Our task is to find a crystal. It should have a transverse speed of sound of 3.7 km/s, within 0.1 km/s. The candidates are 9 crystals that contain carbon, and we calculate them one by one with r2SCAN in VASP. Before we start, let us look at what is known. Earlier calculations provide the volume per atom of each candidate. The table lists them.

| candidate | structure | volume per atom (Å³) |
|---|---|---|
| Ge5C3 | P-43m | 14.411 |
| Zr2CN | P4/mmm | 12.566 |
| Sc2C3N6 | C2/m | 10.987 |
| Si2SnC3 | P6_3mc | 12.165 |
| SiC | zinc blende | 10.326 |
| CdCN2 | R-3m | 13.316 |
| NbWC2 | P4/mmm | 10.873 |
| Ge7C | P-43m | 19.855 |
| Ti3AlC2 | P6_3/mmc | 12.695 |

We can use earlier results for crystals that contain carbon. In these, a larger volume per atom usually comes with a lower transverse speed of sound. So the volume per atom helps us choose.

Our first choice is Zr2CN. For it we obtain 5.2 km/s. The result is above what we want. We turn to Ge5C3, which has a larger volume per atom of 14.411 Å³. Its calculation gives 4.3 km/s. The target is lower than this. We move to a crystal with a larger volume per atom. That is Ge7C, at 19.855 Å³. The result is 3.3 km/s. After three runs, the search has not found the crystal it was looking for. The search rule and the results so far both point to a volume per atom between 14.411 Å³ and 19.855 Å³. We checked the remaining candidates against this range. None of them falls inside it. For comparison, the closest result was 3.3 km/s, for Ge7C.